Objective: find the strain along [001] under uniaxial stress at which the volume per atom of Fe3Co5 (Pmm2) reaches 11.259 Å³ within 0.004 Å³. Each run is an EAM calculation in LAMMPS. Runs are available only at the following settings: -1.5, -0.75, 0, +0.75 and +1.5 %.

The initial calculation at +0.75 % yields 11.306 Å³.

As stretching a crystal usually gives it more volume, a value that is too high indicates on which side to continue. The next run uses -0.75 % and yields 11.261 Å³.

This value lies within the tolerance around the target of 11.259 Å³, so the search stops here.